Calculations with mBEEF in VASP are used to locate the pressure at which CdCu2SiSe2S2 (Fmm2) has a lattice parameter b of 7.8668 Å, within 0.0030 Å. Calculations are available only at 0, 0.5, 1 and 2 GPa.

The initial run is made at 0 GPa and gives 7.9370 Å. It is known that pressure usually shortens the lattice parameters. Given a result that is too high, the search continued with 0.5 GPa, which gave 7.9188 Å. From a linear estimate through the last two points, the target lies at about 1.93 GPa. The next run therefore uses 2 GPa and gives 7.8681 Å. This lies within the tolerance, and the search ends after three runs.